For ZrMoP (P-62m), we want a strain normal to the plane of 0.65 % (within 0.10 %) and ask which biaxial strain in the (0001) plane gives it. Calculations with PBEsol in VASP were used to find out. Our choice was restricted to the settings we could actually run, which were -1.6, -0.8, +0.8 and +1.6 %.

At +0.8 %, the result is -0.61 %. Since a crystal that is stretched in a plane usually gets thinner across it and our value was too low, it made sense to try -0.8 % next. That run gave 0.64 %. We stopped here, since this result is within the tolerance. In total the search took two runs.